We seek the biaxial strain in the (001) plane at which SrHf7 (Pmm2) has a density of 11.880 g/cm³, within 0.020 g/cm³. The answer comes from PBEsol calculations in GPAW. Only the settings 0, +0.75, +1.5 and +2.25 % are available for runs.

We start at 0 %. The result is 12.000 g/cm³. A value that is too high calls for a change of setting. Since stretching a crystal usually lowers its density, the change went toward +0.75 %. This gave 11.886 g/cm³. This is close enough to the target of 11.880 g/cm³. The search stops here.